## Which of the sulfur-doped crystals has the wanted gap between filled and empty levels

There are 9 sulfur-doped crystals to choose from. We want one whose gap between filled and empty levels is 2.275 eV, to within 0.100 eV. The gap between filled and empty levels is calculated for each candidate in turn, with the unnamed code at the r2SCAN level.

The change in volume per atom of every candidate is already known from earlier calculations. Here they are.

| candidate | crystal structure | defect | change in volume (%) |
|---|---|---|---|
| Ga4In3As2P5 | Cm | S-doped, cell of 28 atoms | 0.016 |
| AlAgO2 | R-3m | S-doped, cell of 52 atoms | 2.552 |
| InCuSe2 | I-42d | S-doped, cell of 32 atoms | −0.902 |
| Al5GaAs6 | Pmm2 | S-doped, cell of 48 atoms | −0.430 |
| PbTe | rock salt | S-doped, cell of 32 atoms | −0.498 |
| Ba2LaTaO6 | R-3 | S-doped, cell of 30 atoms | 3.375 |
| MgTi2O5 | Cmcm | S-doped, cell of 48 atoms | 2.418 |
| AlCuSe2 | I-42d | S-doped, cell of 32 atoms | −1.004 |
| ScVO4 | I4_1/amd | S-doped, cell of 36 atoms | 3.358 |

Among sulfur-doped crystals, a larger change in volume per atom mostly goes with a larger gap between filled and empty levels. This comes from earlier results. It helps us pick the next candidate.

The first candidate is S-doped Al5GaAs6. Its gap between filled and empty levels comes out as 0.000 eV. Too low. We move to a larger change in volume per atom and try S-doped ScVO4 (3.358 %). The result is 2.250 eV. This crystal matches the target within the tolerance. The search is done.